Using PBEsol in VASP 6.6.1, we search for the strain along [0001] under uniaxial stress at which Mg2Zn3Cd3O8 (P3m1) has a uniaxial stress of 3.024 GPa, to within 0.300 GPa. Calculations are available only at -2.4, -1.2, +1.2 and +2.4 %.

We begin at -2.4 %, which gives -2.393 GPa.

The value so far is too low. Since more stretching needs more tensile stress, the next run used -1.2 %, which gave -1.283 GPa.

A straight line through the last two runs reaches the target at about +3.5 %. The nearest available setting, +2.4 %, gives 3.072 GPa.

With this, the search for 3.024 GPa is complete after three runs.

The following table summarizes all runs in the order in which they were carried out.

| strain (%) | uniaxial stress (GPa) |
|---|---|
| -2.4 | -2.393 |
| -1.2 | -1.283 |
| 2.4 | 3.072 |